# Screening films that contain antimony for a target ionisation energy

This section searches 9 films that contain antimony for an ionisation energy of 5.18 eV, with a tolerance of 0.04 eV. The ionisation energy is calculated for each candidate in turn, with PBEsol in GPAW. Before these calculations, the structures were relaxed with a different method, PBE.

Earlier calculations provide the band gap for all candidates, shown in the table.

| candidate | crystal structure | film | band gap (eV) |
|---|---|---|---|
| GaInSbP(11-20) | R3m | 4.3 Å | 1.6 |
| In3SbAsP(100) | Imm2 | 6.6 Å | 0.2 |
| Ga3SbAsP(100) | Imm2 | 8.2 Å | 0.7 |
| SrCaCu2Sb2(11-20) | P-3m1 | 4.5 Å | 1.1 |
| BiSb(11-20) | – | 9 Å, Sb at the surface | 0.2 |
| Ge2Sb2Te5(010) | Cm | 6.1 Å | 0.7 |
| AlGaSbP(11-20) | R3m | 4.1 Å | 1.6 |
| Ga4SbAsP2(11-20) | – | 8 Å, As at the surface | 1.3 |
| Ga3Sb2P(010) | Imm2 | 12.7 Å | 0.2 |

The choice is guided by a trend seen in earlier results for films that contain antimony: those with a larger band gap mostly show a higher ionisation energy. Starting with BiSb(11-20), the ionisation energy comes out at 4.27 eV. To bring the value up, a crystal with a larger band gap is chosen: Ga4SbAsP2(11-20), at 1.3 eV. It gives 5.15 eV. That matches the target of 5.18 eV, and the search stops with this crystal.